### Searching crystals that contain zinc for a given minimum direct gap

Among 12 crystals that contain zinc, which one has a minimum direct gap of 5.4 eV, within 0.2 eV? I find out with PBE0@PBE calculations in GPAW, one crystal at a time. All calculations start from structures relaxed with another method, PBE.

The mean atomic mass of each candidate is already known and listed below.

| candidate | structure | mean atomic mass (u) |
|---|---|---|
| MgZnCdTe3 | P3m1 | 97.48 |
| ZnGeO2 | Pmn2_1 | 42.50 |
| MgZn2SnO4 | P-42m | 42.22 |
| MgZnF4 | P-42_1m | 27.61 |
| MgZn2CdO4 | Amm2 | 41.43 |
| ZnAg2SnO4 | C2/m | 57.98 |
| Mg7ZnO8 | P2/m | 22.72 |
| MgZnGe2O4 | Pm | 37.37 |
| ZnBeCd2Se4 | Pm | 76.89 |
| Ta2ZnO6 | P4_2/mnm | 58.14 |
| ZnGeN2 | P2_1/c | 41.51 |
| ZnSnO3 | C2/m | 46.42 |

Among crystals that contain zinc, earlier results show that a higher mean atomic mass mostly comes with a smaller minimum direct gap. So I use the mean atomic mass to decide which candidate to try.

For MgZnCdTe3, the first candidate, I get a minimum direct gap of 2.4 eV.

Too low. The next candidate should have a lower mean atomic mass, so I pick Ta2ZnO6 (58.14 u), which gives 5.4 eV.

This is the crystal I was after, which ends the search.